**Selection from crystals of four elements by formation energy**

The aim is to identify, among 14 crystals of four elements, one with a formation energy of −1.75 eV/atom (within 0.10 eV/atom), calculating candidates one after another with PBE in VASP.

For reference, the table below lists the mean nearest-neighbour distance of all candidates, taken from earlier calculations.

| candidate | mean nearest-neighbour distance (Å) |
|---|---|
| Zn3Cd3Te2C2 (Cmm2) | 2.3145 |
| LuSc2TiO6 (R32) | 2.0131 |
| Zn3InAs2P (P-6m2) | 2.5116 |
| Li2HfMoO6 (C2) | 1.9685 |
| Cd3SnSe2S2 (P3m1) | 2.6473 |
| Fe6Co4NiPd (I4/mmm) | 2.4744 |
| TaAlCoRu (P4mm) | 2.6151 |
| Ga2BSbAs2 (Cm) | 2.2821 |
| TaNb2VS8 (Cmmm) | 2.3955 |
| NaLaRu2O6 (Fm-3m) | 2.1239 |
| WMoSi2Ge2 (Cmm2) | 2.6431 |
| SrAgAsS3 (Cc) | 2.4430 |
| Sr2TiSnO6 (Amm2) | 2.0969 |
| CaZr2SnO6 (P4/mmm) | 2.2394 |

Since, for crystals of four elements, a larger mean nearest-neighbour distance has mostly been found together with a higher formation energy, this trend served as a guide for the choice.

First in line is LuSc2TiO6, yielding −3.13 eV/atom.

Since the value falls short, a candidate with a larger mean nearest-neighbour distance comes next. That is Ga2BSbAs2 (2.2821 Å), which gives −0.01 eV/atom.

From a straight line through the two most recent results, the target corresponds to a mean nearest-neighbour distance of roughly 2.1321 Å. The nearest remaining candidate, NaLaRu2O6 (2.1239 Å), gives −1.64 eV/atom.

Next, Sr2TiSnO6 is chosen, since its mean nearest-neighbour distance of 2.0969 Å lies nearest to 2.1132 Å, where a straight line through the last two results meets the target. It gives −2.67 eV/atom.

At the end of the search, no candidate matched. The results so far, combined with the rule that guided the selection, narrow the expected mean nearest-neighbour distance to values between 2.0969 Å and 2.1239 Å. No candidate left untried falls within these bounds. The closest result, −1.64 eV/atom, was obtained for NaLaRu2O6 over four runs in total.